Question: which of 9 crystals that contain phosphorus has a density of 5.72 g/cm³, within 0.10 g/cm³? The density is calculated with PBEsol in GPAW 26.7.0, one candidate at a time. The mean atomic mass is known for all of them. It is listed below.

```
candidate,mean atomic mass (u)
BPO4 (I-4),17.6
Al5In3Sb4As2P2 (Cm),73.6
MnCdPI (Cm),81.3
Ca2MgP2O8 (R-3m),22.6
K4CuP2 (R-3m),40.3
NaLaMg4P4 (P2/m),38.3
Al4In2PN5 (P3m1),36.5
TaNbAsP (Pm),94.9
In4SbAs2P (Pmm2),95.2
```

Earlier data on crystals that contain phosphorus help here. Those with a higher mean atomic mass tend to have a higher density. So the mean atomic mass points to the next candidate.

NaLaMg4P4 is calculated first. It gives 2.91 g/cm³. The value falls short. The choice moves to a higher mean atomic mass: Al5In3Sb4As2P2, at 73.6 u. It gives 4.55 g/cm³. The last result is too low. So a crystal with a higher mean atomic mass is next: TaNbAsP, with 94.9 u. It gives 9.66 g/cm³. A straight line through the last two results puts the target at a mean atomic mass of about 78.5 u. Of the candidates left, MnCdPI comes nearest, at 81.3 u. It gives 5.70 g/cm³. The result is within the tolerance. The search ends with this crystal.